## Pressure as a control parameter for the density of Sb2TeS2 (I4/mmm)

The density of Sb2TeS2 (I4/mmm) was calculated with VASP at the PBE level for several values of the pressure, until a value of 5.70 g/cm³ was reached within 0.02 g/cm³. The search is limited to the values 0, 1, 2 and 3 GPa, at which calculations can be performed.

A first run at 0 GPa gave 5.58 g/cm³. The value obtained so far was too low. Since pressure raises the density, the search moved to 2 GPa, which gave 5.80 g/cm³.

A linear estimate based on the last two results places the target near 1.1 GPa. The closest available setting is 1 GPa, at which 5.69 g/cm³ was obtained. The target is thus reached at 1 GPa, with 5.69 g/cm³, after three runs in total.